Setting the biaxial strain in the (001) plane to reach a wanted strain normal to the plane for SrTaNO2 (I4/mcm)

In this exercise we ask at which biaxial strain in the (001) plane the strain normal to the plane of SrTaNO2 (I4/mcm) reaches 0.8 %, within 0.1 %. We answer it with PBEsol calculations in VASP 6.6.1. Keep in mind that results can be obtained for -2.4, -1.2, +1.2 and +2.4 % only, so those are the settings we can check.

As a starting point we take −1.2 %, which gives 0.6 %. The value so far is too low. Since a crystal that is stretched in a plane usually gets thinner across it, the next setting should be −2.4 %. It gives 1.2 %. The search ends without a match. The target of 0.8 % falls between −2.4 % and −1.2 %, two neighbouring settings, and neither is close enough. The better of them is −1.2 %, at 0.6 %. A straight line between their results crosses the target at about −1.6 %.